# Finding the biaxial strain in the (11-20) plane that gives Si3Ge (P-6m2) a chosen density

For Si3Ge (P-6m2), we look for the biaxial strain in the (11-20) plane at which the density comes to 3.126 g/cm³, within 0.005 g/cm³. Each run is a calculation with PET-OMAD-S in UPET 0.3.1. Calculations are available only at the following settings: -0.75, 0, +0.75 and +1.5 %.

A first run at 0 % yields 3.163 g/cm³. The value so far is too high. Since stretching a crystal usually lowers its density, the next setting should lie on the side this indicates, so we try +1.5 %. It gives 3.095 g/cm³. A straight line through the last two runs reaches the target at about +0.82 %. The nearest available setting is +0.75 %, which gives 3.129 g/cm³. This is within the tolerance of the target, so the search ends here.